For ZrPbSeO2 (P4mm), we searched for the biaxial strain in the (100) plane at which the density equals 6.874 g/cm³ to within 0.020 g/cm³, using PBE as implemented in Quantum ESPRESSO. Runs could be performed only at -2, -1, 0, +1 and +2 %.

We started at +1 %, which gives 6.699 g/cm³.
Our value is too low. We know that stretching a crystal usually lowers its density, so the next setting to try is -1 %, and it yields 6.863 g/cm³.
This is within the tolerance, so the search is complete.